**How to find the share of Zn replaced by Mg that gives Zn5HgSe2S4 (Cm) a wanted effective hole mass**

At which share of Zn replaced by Mg does the effective hole mass of Zn5HgSe2S4 (Cm) reach 0.440 mₑ, within 0.007 mₑ? We answer this with calculations using PW91 in SIESTA. Before these calculations, the crystal structures had been relaxed with a different method, r2SCAN. Runs are available at 20, 60, 80 and 100 % and at no other settings.

To begin, we try 60 %. The result is 0.507 mₑ. The value is above the target, but a single run does not show the direction. A second run at 80 % gives 0.576 mₑ. Wrong way. The next run goes to the other side, at 20 %, and yields 0.442 mₑ. That is within the tolerance, and no further runs are needed.